I tried to determine the thickness of a film with (0001) faces at which Te (P3_221) reaches a work function of 4.70 eV, allowing a deviation of 0.03 eV. All runs were done with PBE in GPAW. Only 4, 9.9, 15.9 and 21.9 Å could be used as settings in my runs.

I started at 15.9 Å and got 4.64 eV.

With the value too low and only one point so far, I needed a second run to see the trend. At 21.9 Å I got 4.71 eV.

That is close enough to the target of 4.70 eV, and the search ended after two runs.